The question for this entry: at which share of Zn replaced by Cd does the volume per atom of MgZn3O4 (Cmc2_1) reach 14.71 Å³, within 0.20 Å³? We answer it with PBEsol calculations in SIESTA. The setup allows runs at 0, 16.7, 66.7, 83.3 and 100 % and at nothing in between.

We start at 0 % and get 11.93 Å³. Because the first run already used an extreme setting and its value was too low, the search can only move in one direction. We tried 16.7 % next, which gives 12.43 Å³. Fitting a straight line to the last two runs gives an estimate of about 93 %. We take 100 %, as close as we can get, and obtain 15.08 Å³. The linear estimate from the two latest results is about 88 %. At 83.3 %, the nearest available setting, the result is 14.58 Å³. This is close enough to the target of 14.71 Å³, and the search stops after four runs.